The aim is to find the biaxial strain in the (0001) plane at which Al2GaIn9Te3Se9 (P31m) has a minimum direct gap of 1.11 eV, within 0.03 eV. The runs were made with r2SCAN+D3(BJ)-ATM in the unnamed code. All structures used here had first been relaxed with PBE+D3(BJ). The choice is limited to -1, 0, +1 and +2 %, since these are the only settings at which runs can be made.

The result of the first run, at 0 %, is 0.93 eV. The value is below the target, and a single run does not show which way to go. A second run at −1 % gives 1.11 eV. This meets the target of 1.11 eV within the tolerance, and no further runs are needed.